# Looking through crystals of space group C2 for a set value of minimum direct gap

We are looking for a crystal with a minimum direct gap of 1.0 eV, give or take 0.2 eV, among 11 crystals of space group C2. Each candidate is calculated in turn with SCAN, using VASP. Before these calculations, all structures were relaxed with PBEsol. Known values of mean atomic mass for all candidates:

```
candidate,mean atomic mass (u)
SnSiO4,35
ZrSi2O6,27
AlIn4As3P2,77
TiSi2O6,22
SiSnSe4,77
LiAgP2Se6,65
MgGa2Se2S2,55
Si2SnO6,30
HfW2O6,71
SiSnS4,46
HfTi2O6,41
```

The choice is steered by earlier results for crystals of space group C2, in which mean atomic mass and minimum direct gap mostly move in opposite directions, a higher mean atomic mass going with a smaller minimum direct gap. First up is SnSiO4, which gives 3.6 eV. Since that is too high, HfW2O6 is run next for its higher mean atomic mass (71 u). It gives 0.6 eV. A straight line through the last two results puts the target at a mean atomic mass of about 66 u. Of those left, LiAgP2Se6 (65 u) is nearest, and it gives 1.1 eV. This crystal meets the target of 1.0 eV, so no further candidates need checking.